We search 8 crystals that contain molybdenum for one with a density of 5.4 g/cm³, within 0.3 g/cm³, and calculate each candidate in turn with PBE in the unnamed code.

For each candidate we already know the mean atomic mass, as listed below.

```
candidate  structure  mean atomic mass (u)
Cs2CdMoF6      Fm-3m                 58.82
WMoC           I-4m2                 97.27
RbYMo2O6      P4/mmm                 46.23
CoMo          P4/mmm                 77.44
V3MoO8            Cm                 31.40
VMoN2         P4/mmm                 43.73
Ta3Mo          Fm-3m                159.70
Ta3Mo3N4        P4mm                 88.67
```

For crystals that contain molybdenum, earlier results link a higher mean atomic mass to a higher density in most cases, and we pick candidates accordingly.

For WMoC, the first candidate, we get 13.0 g/cm³. Since the value is too high, we try V3MoO8, which has a lower mean atomic mass (31.40 u). It gives 4.3 g/cm³. Fitting a straight line to the last two results gives about 39.73 u for the mean atomic mass. The closest candidate left is VMoN2 (43.73 u), which yields 7.6 g/cm³. No untried candidate lies in the range the search now points to. The results and the search rule call for a mean atomic mass between 31.40 u and 43.73 u. The closest we get is 4.3 g/cm³, for V3MoO8, so the search ends without a match.